## A target band gap among crystals that contain indium

Among 10 crystals that contain indium, we look for one with a band gap of 0.35 eV ± 0.07 eV. Candidates are calculated one by one with r2SCAN+D3(BJ) in the unnamed code.

From earlier calculations, the candidates have the following mean nearest-neighbour distances:

| candidate | structure | mean nearest-neighbour distance (Å) |
|---|---|---|
| InGaZnO4 | R3m | 1.9756 |
| InAu3Sb2 | I4/mmm | 2.7675 |
| GaIn2AsP2 | Cc | 2.4361 |
| GaInS3 | R3c | 2.4074 |
| In2SeS | P6_3mc | 2.5822 |
| GaInO3 | R-3c | 1.9885 |
| LiIn2BiS2 | I-4m2 | 2.5376 |
| InSbTe2Se | R3m | 2.9187 |
| GaIn4N5 | R-3m | 2.2661 |
| InCuSeS | Cc | 2.3664 |

Earlier results for crystals that contain indium show that those with a larger mean nearest-neighbour distance mostly have a smaller band gap. This guides the choice.

1. GaInO3 is calculated first and gives 2.20 eV.
2. The value exceeds the target, so the choice moves to a larger mean nearest-neighbour distance. InSbTe2Se (2.9187 Å) gives 0.39 eV.

With this result the target 0.35 eV is met, and this crystal is the answer.